**Finding the thickness of a film with (100) faces at which WO3 (P4/ncc) reaches a target minimum direct gap**

This part of the report searches for the thickness of a film with (100) faces that gives WO3 (P4/ncc) a minimum direct gap of 2.482 eV, within 0.090 eV, based on calculations with r2SCAN in VASP 6.6.1. Only the settings 5.2, 7.9, 10.5 and 13.1 Å were available for the runs.

Starting at 13.1 Å, the calculation returns 1.442 eV. A value below the target was obtained in the first run, which used a setting at one end of the range. The search is therefore continued on the one remaining side, with 10.5 Å. The result is 1.836 eV. Because the last step was in the right direction but too small, 5.2 Å was tried next, further along, and it gives 3.287 eV. Because the target falls between the values at 5.2 Å and 10.5 Å, I ran the next calculation at 7.9 Å, in between, and obtained 2.476 eV. That is within the tolerance, so this run concluded the search.